# The pressure at which Ti2TaCu3 (P3m1) reaches a target density of states near the Fermi level

Calculations with PBEsol in FLEUR locate the pressure at which the density of states near the Fermi level of Ti2TaCu3 (P3m1) comes to 1.03 states/eV per atom, accepting a deviation of 0.01 states/eV per atom. We compute this quantity only at 0, 5, 10 and 15 GPa.

Starting at 0 GPa, we obtain a value of 1.07 states/eV per atom. Because the first run sits at an extreme setting and its value exceeds the target, every remaining candidate lies on one side. The next run uses 10 GPa and yields 0.98 states/eV per atom. Drawing a straight line through the two latest results places the target at about 4.4 GPa. At the nearest setting, 5 GPa, we find 1.03 states/eV per atom. This run satisfies the tolerance and completes the search.